This search targets a strain normal to the plane of -1.0 % (within 0.1 %) for Zr2CN (P4/mmm), varying the biaxial strain in the (001) plane. All runs use PBE in VASP 6.6.1. Runs can be performed at -2.4, -1.2, +1.2 and +2.4 %, but not at any intermediate setting.

Starting at -2.4 %, we obtain 1.1 %. Because a crystal that is stretched in a plane usually gets thinner across it, a value that is too high points toward +1.2 %. That run gives -0.5 %. The last two runs suggest, on a straight line, a setting of about +2.3 %. We use +2.4 % and get -1.0 %. This matches the target of -1.0 % within the tolerance, so the search ends.